The aim is to identify which of 14 crystals that contain selenium has a density of 3.924 g/cm³, within 0.100 g/cm³. The density is calculated for one candidate at a time with LDA in CP2K.

The candidates and their previously known mean atomic masses are as follows.

| candidate | structure | mean atomic mass (u) |
|---|---|---|
| SnSe2 | P6_3/mmc | 92.22 |
| CdSe | zinc blende | 95.69 |
| BiSbSe2 | P3m1 | 122.17 |
| Hg4SnTe4Se | R3m | 151.04 |
| Mo2TeSeS2 | R3m | 77.10 |
| FeSe | Cmme | 67.41 |
| Mg4Se3S | Pm-3m | 45.77 |
| TiSe2 | CdI2 type | 68.60 |
| ScAsTeSe2 | R3m | 81.08 |
| Zr3TiSe8 | P-43m | 79.44 |
| SnPb2SeS2 | I4/mmm | 112.70 |
| Mg2Cd2Te2SeS | Pmm2 | 79.96 |
| Mg5Se4S | R3m | 46.95 |
| Ge2TeSe | R-3m | 87.96 |

In earlier results for crystals that contain selenium, the mean atomic mass and the density mostly rise together: a higher mean atomic mass goes with a higher density. This trend is used in selecting the next candidate. The search begins with TiSe2, giving 5.668 g/cm³. To bring the value down, the search moved to a lower mean atomic mass: Mg4Se3S, with 45.77 u, gave 3.908 g/cm³. The value falls within the tolerance, so the search was stopped at this crystal.